Screening crystals that contain antimony for a specified elastic constant C44

To find a crystal with an elastic constant C44 of 22 GPa, within 1 GPa, among 10 crystals that contain antimony, the candidates are calculated successively with PBE in VASP.

Earlier calculations provide the mean nearest-neighbour distance for every candidate, as given in the following table.

| candidate | mean nearest-neighbour distance (Å) |
|---|---|
| Al3GaSb2P2 (P-4m2) | 2.51 |
| K2Sn2SbAs (P3m1) | 3.06 |
| Al2GaSbAs2 (I-4m2) | 2.53 |
| BiSb7 (R3m) | 2.96 |
| Na2NbSbO6 (Fm-3m) | 2.14 |
| MgPtSb (half-Heusler) | 2.75 |
| Li3LaSbP (P3m1) | 2.72 |
| AgSbS2 (R3m) | 2.58 |
| Al2SbP (P-4m2) | 2.49 |
| Al2GaSb3 (P3m1) | 2.69 |

Earlier results for crystals that contain antimony show that those with a larger mean nearest-neighbour distance mostly have a lower elastic constant C44, and this guides the choice of candidates.

Al2GaSbAs2 is calculated first and gives 44 GPa. The result lies above the target. A candidate with a larger mean nearest-neighbour distance is therefore selected, namely MgPtSb, at 2.75 Å, and its calculation yields 38 GPa. Since the value exceeds the target, the next candidate should have a larger mean nearest-neighbour distance. The choice falls on BiSb7 (2.96 Å), which gives 22 GPa. This crystal is therefore the one sought, and the search ends.